The question is at which biaxial strain in the (001) plane the band gap of Si5GeN8 (Cc) reaches 5.598 eV, to within 0.030 eV. We answer it by calculation with HSE06@PBE in GPAW. Before these calculations, the structures had been relaxed with a different method, r2SCAN. We should keep in mind that runs can only be made at the following settings: -1, 0, +1 and +2 %.

The first calculation is done at 0 %. It gives 5.808 eV. The result lies above the target, and one run alone does not tell us the direction. At +2 % we get 5.350 eV. Treating the last two runs as lying on a straight line, the target falls at about +0.9 %. At +1 %, the nearest available setting, we find 5.591 eV. That meets the tolerance, and we can stop after three runs.

In order of execution, the runs discussed so far are summarised below.

```
strain (%)  band gap (eV)
0                   5.808
2                   5.350
1                   5.591
```